We look for the strain along [100] under uniaxial stress that gives Si2N2O (Cmc2_1) a mean nearest-neighbour distance of 1.664 Å, within 0.001 Å. Each run is a PET-MAD-S 1.6+D3(BJ) calculation in UPET. Runs were possible at a fixed set of settings only. These were -2.4, -1.2, 0, +1.2 and +2.4 %.

The search begins at 0 %, with a result of 1.660 Å. The current value is too low. Here the physics helps, since stretching a crystal usually moves its atoms apart. The next setting is therefore +2.4 %. It gives 1.668 Å. Draw a straight line through the last two points. It reaches the target near +1.2 %. At +1.2 %, the nearest option, the result is 1.664 Å. The target is reached, and the search ends after three runs.